At which biaxial strain in the (0001) plane does the maximum atomic spin moment of V2Te3 (R-3) reach 1.915 μB, within 0.006 μB? This is determined by calculations with LDA in GPAW. The crystal structures had been relaxed with PBE before these calculations. No settings other than -2, -1, 0, +1 and +2 % were considered in the calculations.

At 0 %, the first run yields 1.863 μB. The result lies below the target. To find the direction, a second run is performed at -2 %, which yields 1.778 μB. A linear estimate through the last two results gives about +1.2 %. The closest available setting, +1 %, is used next and yields 1.899 μB. The last step went the right way but not far enough, so +2 %, further on, is taken next. It gives 1.929 μB. Between the neighbouring settings +1 % and +2 % the result passes through the target 1.915 μB, but neither setting gives a value within the tolerance. A straight line through the two results meets the target at about +1.5 %. The closer setting is +2 %, with 1.929 μB.